The task is to find the pressure at which Co4Si3Ge (R3) has a volume per atom of 10.771 Å³, to within 0.030 Å³, using calculations with PET-MAD-S 1.6 in UPET. You are limited to the settings 0, 2.5, 5 and 7.5 GPa, and no runs can be made at values in between.

The first calculation, at 0 GPa, yields 10.842 Å³.

Since the value is too high and pressure lowers the volume per atom, there is no need to test settings on the other side. The next run, at 2.5 GPa, produces 10.713 Å³. At this point the search stops without success: the settings 0 GPa and 2.5 GPa are adjacent, their results bracket the target of 10.771 Å³, and both lie outside the tolerance. The nearest result belongs to 2.5 GPa and is 10.713 Å³. A straight line through the two points crosses the target near 1.4 GPa.